At which pressure does the density of CdPbSeS (R3m) come to 7.267 g/cm³, within 0.020 g/cm³? I answered this with PET-OMat-S calculations in UPET 0.3.1. The available settings are 0, 1, 2 and 4 GPa. No runs are possible between or beyond these values.

At 2 GPa, the first run gave 7.314 g/cm³. The current value is too high. Pressure raises the density, so I chose 0 GPa as the next setting. It gave 7.074 g/cm³. The runs at 0 GPa and 2 GPa bracket the target. I tried 1 GPa, in between, and got 7.198 g/cm³. This search ended without a match. 1 GPa and 2 GPa are next to each other among the available settings, and their results enclose 7.267 g/cm³, yet both fall outside the tolerance. I record 2 GPa as the closest, with 7.314 g/cm³. Interpolating linearly between them puts the target at about 1.6 GPa.

For reference, here are all of these runs in the order they were carried out.

| pressure (GPa) | density (g/cm³) |
|---|---|
| 2 | 7.314 |
| 0 | 7.074 |
| 1 | 7.198 |